At which strain along [0001] under uniaxial stress does the minimum direct gap of Cd6TeSe3S2 (P31m) reach 0.771 eV, to within 0.006 eV? Calculations with PBE+D3 in Quantum ESPRESSO answer the question. All geometries had first been relaxed with PBEsol, a different method from the one used here. The available runs cover -1.2, 0, +1.2 and +2.4 % and nothing in between.

The search opens at 0 %, where the result is 0.819 eV. The value is above the target. One point gives no direction, so we try +2.4 % next and get 0.727 eV. Treating the change between the last two runs as linear, we expect the target near +1.3 %. The run at +1.2 %, the nearest available, gives 0.775 eV. This result falls inside the tolerance, and the search stops here.